Among 12 crystals that contain aluminium, we look for one with a Young's modulus of 48.86 GPa within 7.00 GPa. The Young's modulus is calculated for one candidate at a time with MACE-MPA-0 in MACE. The formation energy of each candidate is known from earlier calculations. The values are listed below.

| candidate | formation energy (eV/atom) |
|---|---|
| AlIn2BSb4 (P-4m2) | 0.121 |
| TiAl4W (Amm2) | −0.221 |
| AlNi3C (Pm-3m) | −0.205 |
| TiAl2Co3 (Pmma) | −0.566 |
| Al2GaAsP2 (Cm) | −0.520 |
| NbAl2Pt (I-4m2) | −0.586 |
| La2Al8Mo (P4/mmm) | −0.220 |
| TiAl4Co2Mo (Pmm2) | −0.252 |
| Ta2Al3Ni (R-3m) | −0.454 |
| YAlRu3Si (P6_3/mmc) | −0.525 |
| AlIn3O6 (R32) | −2.037 |
| Sc4AlInN6 (Cm) | −1.414 |

For crystals that contain aluminium, earlier results link the formation energy to the Young's modulus. Those with a higher formation energy mostly have a lower Young's modulus. The search makes use of this trend.

The search starts with AlIn3O6, which gives 192.58 GPa. The result is above the target. A higher formation energy is chosen next: NbAl2Pt, with −0.586 eV/atom, which gives 156.93 GPa. Since the value is too high, AlIn2BSb4 is taken next for its higher formation energy of 0.121 eV/atom. The result is 49.31 GPa. This crystal meets the target within the tolerance. The search is complete.